Calculations with PBE in GPAW are used to track down the pressure at which the Fermi velocity of In2TeC (R-3m) comes to 7.97 ×10⁵ m/s, allowing a margin of 0.01 ×10⁵ m/s. Runs are available at 0, 0.5, 1 and 1.5 GPa and at no other settings.

To begin with, a run at 0 GPa gives 7.87 ×10⁵ m/s.

The search began at the edge of the range, where the result turned out too low. That narrowed the options to settings on one side only, and the following run, with 1 GPa, gives 7.97 ×10⁵ m/s. The result sits close enough to the target to count as a hit, and the search finishes after two runs.